The aim is to find the biaxial strain in the (0001) plane at which Be3CS (P3m1) has a density of 2.41 g/cm³, to within 0.01 g/cm³. Calculations were carried out with PBE+D3(BJ) in Quantum ESPRESSO. Runs can be carried out at -3.6, -2.4, -1.2 and 0 % and at no other settings.

The search begins at 0 %, where the result is 2.34 g/cm³. The result up to this point is too low. Given that stretching a crystal usually lowers its density, the setting -1.2 % is taken next, and it gives 2.41 g/cm³. As this lies within the tolerance around the target value, 2.41 g/cm³, the search stops here after two runs.